For InN (wurtzite), the biaxial strain in the (0001) plane yielding a volume per atom of 15.7 Å³ to within 0.1 Å³ is sought. PET-MAD-S 1.6+D3(BJ) calculations with UPET 0.3.1 are used for this purpose. No settings other than 0, +1.5, +3 and +4.5 % were available for the calculations.

The search is started at 0 %, where 15.4 Å³ is obtained. The value obtained so far was too low. Since stretching a crystal usually gives it more volume, the search was moved to +3 %, where 15.9 Å³ was obtained. A linear estimate from the last two runs places the target near +1.8 %, so the closest available setting, +1.5 %, is used next and yields 15.7 Å³. This result is within the tolerance, so the search was concluded.